At which pressure does the volume per atom of MoC (P6_3/mmc) come to 10.20 Å³? The tolerance is 0.02 Å³. Runs are done with SCAN+rVV10 in VASP. The choice is limited to 0, 4, 8 and 12 GPa. Runs at other settings are not possible.

The search starts at 4 GPa, which gives 10.24 Å³. Pressure lowers the volume per atom. The value so far is too high. So 12 GPa is tried next. It gives 10.04 Å³. Since the target is between the values at 4 GPa and 12 GPa, the run goes to 8 GPa. It gives 10.14 Å³. The target of 10.20 Å³ is not met by any setting. It lies between the results for 4 GPa and 8 GPa. Both miss the tolerance. 4 GPa gives the closest value, 10.24 Å³. Interpolation suggests about 5.6 GPa.